# Targeting a given bulk modulus within crystals of space group I-4m2

The search covers 12 crystals of space group I-4m2, with the aim of finding a bulk modulus of 158.35 GPa (tolerance 5.00 GPa). Candidates were calculated one after another with MACE-MPA-0 in MACE.

The volume per atom of each candidate, taken from earlier calculations, is listed below.

| candidate | volume per atom (Å³) |
|---|---|
| YTaGe2O8 | 12.298 |
| HfCoPdSi2 | 14.538 |
| NaLiLu2O4 | 12.461 |
| ZrGeO4 | 12.968 |
| AlCu2Pt | 13.310 |
| AlGa2P3 | 20.840 |
| Th2SiGeO8 | 14.220 |
| ScPbSe2I | 35.732 |
| Ga3AsP2 | 21.766 |
| CrMoB2 | 9.432 |
| YSc2InN4 | 12.706 |
| Al3Ga4As6P | 23.099 |

For crystals of space group I-4m2, earlier results indicate that the bulk modulus tends to be lower when the volume per atom is larger. This was used to select the next candidate.

First, Th2SiGeO8 was calculated. The result is 152.39 GPa. The value lies below the target. AlCu2Pt, whose volume per atom is smaller at 13.310 Å³, was calculated next and gives 158.49 GPa. The result matches the target of 158.35 GPa within the tolerance, so this is the crystal sought.